Finding the share of Ti replaced by Sn that gives TiO2 (P6_222) the wanted maximum zone-centre vibration frequency

The task is to find the share of Ti replaced by Sn that brings the maximum zone-centre vibration frequency of TiO2 (P6_222) to 918 cm⁻¹, within 5 cm⁻¹, using PBE in VASP 6.6.1. The runs available to us cover 0, 33.3, 66.7 and 100 %, and nothing in between.

Our first run is at 33.3 %, and it returns 937 cm⁻¹.
The result is too high. To find out which way to go, we need a second point, taken at 100 %, and it comes out at 853 cm⁻¹.
Somewhere between 33.3 % and 100 % the target must be crossed, so we take 66.7 % and get 917 cm⁻¹.
Close enough to 918 cm⁻¹, and the search ends after three runs.
Between the runs, an interpolation puts exactly 918 cm⁻¹ at about 65.0 %.